This section searches 12 crystals of space group P3m1 that contain palladium for an elastic constant C11 of 267.3 GPa within 6.0 GPa. Each candidate is calculated in turn with PBEsol in the unnamed code. Earlier calculations give the volume per atom of each candidate, as the following table lists.

```
candidate  volume per atom (Å³)
In2AuPd2                   18.9
InAu2Pd                    17.5
CuAuPd2Sn                  17.5
InAuPd2                    16.8
CoNiPd                     12.0
AuPd2SnSb                  19.4
AuPd2Sn                    17.4
CuAuPdSn2                  18.7
InAgAuPd                   20.0
NiAuPdSn                   17.7
CuAuPd2                    14.5
InCuPd2                    15.5
```

Earlier results for crystals of space group P3m1 that contain palladium show that those with a larger volume per atom mostly have a lower elastic constant C11. This guides the choice of candidates.

The first candidate is NiAuPdSn, and its elastic constant C11 comes out as 133.8 GPa. To bring the result up, we take a crystal with a smaller volume per atom, namely CuAuPd2 at 14.5 Å³. Its result is 270.6 GPa. The value lies within the tolerance, so this is the crystal in question and no further candidates need checking.